To pin down the share of Pt replaced by Pd at which Cs2Pt3S4 (Fmmm) had a density of 6.237 g/cm³, within 0.100 g/cm³, a series of PET-MAD-S 1.6 runs was made in UPET 0.3.1. Only a fixed set of settings was available for the simulations: 0, 33.3, 66.7 and 100 %.

A first calculation at 33.3 % yielded 5.996 g/cm³. That was too low, and a single run could not show which way to go, so a second run followed at 66.7 %. It gave 5.439 g/cm³. Moving away from the target prompted a turn to 0 %, giving 6.556 g/cm³. The search ended without a match. Between 0 % and 33.3 %, adjacent in the list of settings, the result passed through 6.237 g/cm³, but neither run was close enough. The nearer result belonged to 33.3 %, at 5.996 g/cm³. Drawing a straight line between the two suggested the target would be reached at roughly 19 %.